We looked for a crystal among 9 crystals of space group P3m1 whose mean nearest-neighbour distance is 2.4162 Å, within 0.0100 Å, calculating one candidate at a time using MS-B86bl in VASP 6.6.1.

The mean atomic mass of every candidate is already known and is listed below.

| candidate | mean atomic mass (u) |
|---|---|
| InBSb2 | 92.3 |
| AlIn3Sb3N | 93.8 |
| AlIn3P3N | 59.8 |
| SiGe | 50.4 |
| Al2BP3 | 26.3 |
| ZnHgSeS | 94.3 |
| Al2GaP3 | 36.1 |
| AlIn3As3N | 76.3 |
| MgHg2O3 | 78.9 |

Earlier data on crystals of space group P3m1 point the way here. Those with a higher mean atomic mass mostly show a larger mean nearest-neighbour distance. The first candidate is SiGe, whose mean nearest-neighbour distance comes out at 2.4043 Å. Below the target, so the search turns to a higher mean atomic mass. For AlIn3P3N, with a mean atomic mass of 59.8 u, the result is 2.3614 Å. With AlIn3P3N the value went the wrong way, contrary to the rule of thumb. Clearly the mean atomic mass does not decide everything, and the search goes on. Since the value is too low, the next candidate should have a higher mean atomic mass. That is AlIn3As3N, at 76.3 u, and it yields 2.4210 Å. This crystal meets the target of 2.4162 Å and is the one we wanted. The search took three runs.